# Dependence of the strain normal to the plane of Al2In2Sb3As (Pmm2) on biaxial strain in the (100) plane

Calculations with PBEsol, performed in VASP 6.6.1, were used to establish at which biaxial strain in the (100) plane the strain normal to the plane of Al2In2Sb3As (Pmm2) came to −1.0 % within a tolerance of 0.1 %. No settings other than -1.6, -0.8, +0.8 and +1.6 % could be used for the runs.

The search began at −1.6 %, where the result was 1.2 %. The current value was too high, and because a crystal that is stretched in a plane usually gets thinner across it, the search turned to the side this implied. At −0.8 % the result was 0.6 %. A linear estimate put the target at approximately +1.33 %. The closest setting that could be used was +1.6 %, where the result was −1.0 %. As this was within the tolerance, the search stopped at that point.

The following table records every run in the sequence in which it was carried out.

| strain (%) | normal strain (%) |
|---|---|
| −1.6 | 1.2 |
| −0.8 | 0.6 |
| 1.6 | −1.0 |